# Search for the biaxial strain in the (0001) plane that gives Al2Ga3Bi2Sb3 (R3m) the wanted density

The aim is to find the biaxial strain in the (0001) plane at which Al2Ga3Bi2Sb3 (R3m) has a density of 5.716 g/cm³ (within 0.020 g/cm³), using PBEsol calculations carried out with VASP 6.6.1. At -2, -1, 0, +1 and +2 %, and at no other setting, runs could be performed.

Starting at 0 %, the calculation yields 5.799 g/cm³.
The value obtained so far is too high. Since stretching a crystal usually lowers its density, the next run uses +1 %, which gives 5.715 g/cm³.
That is close enough to 5.716 g/cm³, and the search concludes after two runs.
Exactly 5.716 g/cm³ would correspond to about +0.99 %, as interpolation between the runs shows.